Using MACE-MPA-0 in MACE, runs at several settings of share of In replaced by Al are made until the lattice parameter a of InN (wurtzite) lies within 0.0200 Å of 3.1994 Å. Only the following settings are available: 0, 16.7, 66.7, 83.3 and 100 %.

A first calculation at 100 % yields 3.1326 Å.
Result of the first run: too low, at an extreme setting. That leaves the settings on one side only. Next: 83.3 %, which gives 3.1994 Å.
The search therefore ends here, after two runs, with a result close enough to 3.1994 Å.